Calculations with PBEsol in VASP were run on one candidate at a time to find which of 12 crystals of space group P3m1 had a minimum direct gap of 2.73 eV, within 0.08 eV.

Values of mean atomic mass, available in advance for all candidates, are listed here.

| candidate | mean atomic mass (u) |
|---|---|
| MgCdTeSe | 85.8 |
| Sn4TeSe4S3 | 84.5 |
| AlGa4BN6 | 33.4 |
| Zn5PbTe5Se | 104.3 |
| YAlInN3 | 45.5 |
| Mg4Te2SeS | 57.9 |
| BeCdNCl | 42.7 |
| Mg7HgTe2S6 | 51.1 |
| CaZn2SeS2 | 52.3 |
| CaZn2CdO4 | 43.4 |
| Mg5PbS6 | 43.4 |
| ScGaO3 | 32.5 |

For crystals of space group P3m1, earlier results indicated that minimum direct gap mostly fell as mean atomic mass rose, with a higher mean atomic mass giving a smaller minimum direct gap. Candidates were chosen accordingly.

Sn4TeSe4S3 was calculated first and gave 0.60 eV.

The result was below the target, so the next candidate had a lower mean atomic mass. This was ScGaO3 (32.5 u), which gave 2.72 eV.

This crystal was accepted as the one sought, which ended the search.